For Co (fcc), find the pressure that gives a mean nearest-neighbour distance of 2.4332 Å, within 0.0030 Å. Method PBEsol, program GPAW. Settings other than 0, 5, 10 and 20 GPa cannot be run.

The first setting, 20 GPa, gives 2.4030 Å. Pressure usually brings the atoms closer together. With the value too low, this points to 10 GPa, which gives 2.4281 Å. Not yet there, so further on to 5 GPa: 2.4422 Å. No setting meets the target. The target of 2.4332 Å lies between the results for 5 GPa and 10 GPa, but neither is within tolerance. Closest is 10 GPa, with 2.4281 Å. A straight line between the two results reaches the target at about 8.2 GPa.